A search among crystals that contain tantalum for a given mean nearest-neighbour distance

The task is to find, among 8 crystals that contain tantalum, a crystal with a mean nearest-neighbour distance of 2.71 Å, within 0.02 Å. Candidates are calculated one at a time with AM05 in VASP 6.6.1. Each candidate is listed below with its mean atomic mass, which is already known.

\begin{tabular}{lrr}
\hline
candidate & structure & mean atomic mass (u) \\
\hline
TaNbCoRu5 & Pmm2 & 104.77 \\
Ta3NbC4 & P2/c & 85.47 \\
LiTaNCl & P-6m2 & 59.34 \\
TaAlNiRu & P4mm & 91.92 \\
TaNbRhRu5 & Pmm2 & 110.26 \\
TaAlCo2 & P4/mmm & 81.45 \\
Li7TaO6 & R3 & 23.25 \\
TaNbIrRu5 & Pmm2 & 121.43 \\
\hline
\end{tabular}

In earlier results for crystals that contain tantalum, the mean nearest-neighbour distance is mostly larger when the mean atomic mass is higher. This relation is used to select the next candidate.

1. The first candidate is TaAlNiRu, with a calculated mean nearest-neighbour distance of 2.57 Å.
2. The value lies below the target, so TaNbCoRu5, whose mean atomic mass is higher at 104.77 u, is calculated next. It gives 2.66 Å.
3. From a straight line through the last two results, the target corresponds to a mean atomic mass of about 111.91 u. The nearest candidate left is TaNbRhRu5, with 110.26 u. It gives 2.71 Å.

This crystal therefore meets the criterion, and the search stops after three runs.